At which biaxial strain in the (100) plane does the mean nearest-neighbour distance of AlIn3AsN3 (Pm) reach 2.0930 Å, within 0.0010 Å? Calculations with LDA in CP2K should answer this. Keep in mind that runs are restricted to -1.2, 0, +1.2 and +2.4 %.

The search begins at 0 %, with a result of 2.0772 Å. The value so far is too low. Since stretching a crystal usually moves its atoms apart, the next setting to try is +1.2 %. It gives 2.0856 Å. A linear estimate from the last two points puts the target near +2.3 %. We run the closest available setting, +2.4 %, and get 2.0932 Å. Good enough. The search is finished.